Here we search 8 crystals of space group Pca2_1 for a band gap of 5.0 eV, to within 0.2 eV. Each candidate is calculated in turn with r2SCAN, using GPAW.

The table below shows each candidate's formation energy, as found in earlier calculations.

```
candidate  formation energy (eV/atom)
BeSiN2                          −1.24
PdPtTe4                         −0.29
ZrO2                            −3.75
PdPtSe4                         −0.23
HfO2                            −3.78
WMoC                            −0.12
PdPtS4                          −0.20
ZrS2                            −1.74
```

The choice is guided by a trend seen earlier for crystals of space group Pca2_1: those with a higher formation energy tend to have a smaller band gap.

1. We start with WMoC. Its band gap comes out at 0.0 eV.
2. Since the value falls short, we turn to ZrO2, with a lower formation energy of −3.75 eV/atom. The result is 4.4 eV.
3. Below target. Next is HfO2, chosen for its lower formation energy (−3.78 eV/atom), and it gives 4.9 eV.

After three runs, the answer is HfO2, whose result of 4.9 eV meets the target of 5.0 eV.